What strain along [11-20] under uniaxial stress brings BP (wurtzite) to the wanted uniaxial stress

The task is to find the strain along [11-20] under uniaxial stress at which BP (wurtzite) has a uniaxial stress of 9.24 GPa, to within 1.00 GPa. The uniaxial stress is calculated with GFN1-xTB in tblite 0.8.0. The available settings are -3, -1.5, +1.5 and +3 %, and no other values can be run.

The search begins with a run at +1.5 %, which gives 4.93 GPa. It is known that more stretching needs more tensile stress. Since the value so far is too low, this points the search toward +3 %, and that setting gives 9.46 GPa. The search is therefore complete after two runs, with the result within the tolerance. An interpolation between the runs places exactly 9.24 GPa at about +2.93 %.